The aim of this part of the work was to locate the strain along [0001] under uniaxial stress for which the volume per atom of Co2NiRu2Si10 (R3m) equals 13.78 Å³ within a tolerance of 0.01 Å³. The calculations were carried out with PBE in VASP. Since runs are possible only at -1.5, -0.75, 0, +0.75 and +1.5 %, the answer is restricted to these values.

Starting at +0.75 %, we obtain 13.86 Å³. It is known that stretching a crystal usually gives it more volume. As the current result was too high, this pointed to -0.75 % as the next setting, and the run there gave 13.78 Å³. This is close enough to the target of 13.78 Å³ to fall within the tolerance, which ended the search.